For Mg (hcp), the pressure giving a lattice parameter c of 5.10 Å, to within 0.01 Å, was sought through a series of calculations with PBE in SIESTA. Calculations could be carried out only at 0, 0.5, 1 and 1.5 GPa.

A first calculation at 1 GPa yielded 5.13 Å. The result up to this point was too high. Because pressure usually shortens the lattice parameters, the setting was changed to 1.5 GPa. This gave 5.10 Å. The result lay within the tolerance around the target of 5.10 Å, so no further run was made.